Using PBEsol in VASP, the Fermi velocity of TiNiSi2 (P4/mmm) is calculated at several values of the biaxial strain in the (001) plane until it comes to 4.20 ×10⁵ m/s, within 0.01 ×10⁵ m/s. Possible runs are restricted to the settings -2, -1, 0, +1 and +2 %.

A first calculation at 0 % gives 4.33 ×10⁵ m/s. The value is above the target. With a single point the direction is not yet known, so we try +2 % next and get 4.42 ×10⁵ m/s. From the last two results, a straight line meets the target at roughly −2.9 %. The run at −2 %, the closest available, gives 4.20 ×10⁵ m/s. That is close enough to the target 4.20 ×10⁵ m/s, and the search ends after three runs.